Using UPET with PET-OMat-S+D3(BJ), 10 crystals that contain gallium are screened one at a time for an elastic constant C33 of 174 GPa, within 10 GPa.

The table below lists the mean nearest-neighbour distance of each candidate, taken from earlier calculations.

| candidate | mean nearest-neighbour distance (Å) |
|---|---|
| Ga2InP3 (P6_3mc) | 2.3895 |
| Ga2InAs3 (P3m1) | 2.4880 |
| Ga2InN3 (P3m1) | 1.9777 |
| GaTlS2 (P-6m2) | 2.4851 |
| LiGa2AgS4 (I-42m) | 2.3332 |
| Ga2InP3 (P3m1) | 2.3835 |
| AlGa2BN4 (P-42m) | 1.7443 |
| YGa2InN4 (I-4) | 2.0319 |
| GaInCu2O4 (R-3m) | 1.9099 |
| Ga5CuS8 (P-42m) | 2.2717 |

Earlier results for crystals that contain gallium show that those with a larger mean nearest-neighbour distance mostly have a lower elastic constant C33. This guides the choice of candidates. First up is GaTlS2, at 44 GPa. That is too low, so a crystal with a smaller mean nearest-neighbour distance is next: Ga5CuS8, with a mean nearest-neighbour distance of 2.2717 Å. It gives 74 GPa. With the result too low, the search moves to YGa2InN4, whose mean nearest-neighbour distance is 2.0319 Å, a smaller value. It yields 157 GPa. Drawing a straight line through the last two points places the target near a mean nearest-neighbour distance of 1.9828 Å. Ga2InN3 (1.9777 Å) is nearest among those left and gives 334 GPa. After four runs, the search ends without a candidate. The guiding rule and the data collected place the required mean nearest-neighbour distance between 1.9777 Å and 2.0319 Å, and no remaining untried candidate lies there. Closest result: YGa2InN4, with 157 GPa.